Dependence of the band gap of K2Se (antifluorite) on pressure

A search was made for the pressure that brought the band gap of K2Se (antifluorite) to 2.019 eV, within 0.020 eV, using calculations with LDA+SOC in FLEUR MaX-R8.1. The atomic positions and cell shapes were taken from an earlier relaxation with PBEsol. Only the settings 0, 1, 2 and 4 GPa were accessible to the calculations.

The search began at 0 GPa, where the result was 1.874 eV.

Since the first run already lay at an end of the range and fell below the target, the remaining choices lay on a single side. The search moved to 1 GPa, where the result was 1.974 eV.

The change was in the right direction but insufficient, so the setting was moved on to 2 GPa, which gave 2.058 eV.

The search therefore found no suitable setting. Of the two neighbouring settings 1 GPa and 2 GPa, whose results lay on either side of the target of 2.019 eV, 2 GPa was closer, with 2.058 eV. Linear interpolation gave an estimate of about 1.5 GPa.

The runs described above are listed below in the order in which they were made.

```json
[
  {"pressure (GPa)": 0, "band gap (eV)": 1.874},
  {"pressure (GPa)": 1, "band gap (eV)": 1.974},
  {"pressure (GPa)": 2, "band gap (eV)": 2.058}
]
```